Among 14 crystals that contain antimony, we seek one whose mean nearest-neighbour distance is 2.55 Å, within 0.03 Å. Calculations with MACE-MPA-0 in MACE 0.3.16 check the candidates one at a time.

The table below gives the mean atomic mass of each candidate, which is known in advance.

| candidate | mean atomic mass (u) |
|---|---|
| Cu8SbAs3 (Amm2) | 71 |
| Ga6In2SbAsP6 (Cm) | 64 |
| Ta2NbSb (Ama2) | 144 |
| Al2Ga3SbAs3N3 (P31m) | 54 |
| Ga3InSb2AsP (Cm) | 84 |
| AlGa2SbAs2 (I-4m2) | 73 |
| IrSbTe (Pca2_1) | 147 |
| B5Sb2AsP2 (R3m) | 43 |
| Al3Ga2Sb4As (Imm2) | 78 |
| InSbAsP (Pmm2) | 86 |
| K6BiSbO8 (P2) | 43 |
| SrCaSb4O12 (P-31m) | 45 |
| MgGa2Sb2 (R-3m) | 81 |
| Mn2In3Rh2Sb (Pm) | 98 |

The choice follows a trend seen in earlier results for crystals that contain antimony. In these crystals, the mean nearest-neighbour distance mostly rises with the mean atomic mass. A higher mean atomic mass usually means a larger mean nearest-neighbour distance.

The search begins with Mn2In3Rh2Sb. The calculation gives 2.75 Å. That is too high. So the next crystal should have a lower mean atomic mass. We pick AlGa2SbAs2, with 73 u. It gives 2.52 Å. This crystal is the one that was sought, and the search stops.